# Finding the biaxial strain in the (010) plane that gives Y3BiSe2O4 (Amm2) its wanted volume per atom

Calculations with PBEsol in VASP tell us at which biaxial strain in the (010) plane the volume per atom of Y3BiSe2O4 (Amm2) equals 17.112 Å³ within 0.030 Å³. The available runs use -1, -0.5, 0, +0.5 and +1 %, and nothing lies in between.

Starting at +0.5 %, we find 17.497 Å³. The current result is too high. Since stretching a crystal usually gives it more volume, the next run moves to −0.5 %, which gives 17.243 Å³.

A straight line through the last two runs reaches the target at about −1.02 %. The nearest available setting is −1 %, and it gives 17.118 Å³. That is close enough to the target of 17.112 Å³, and the search ends here.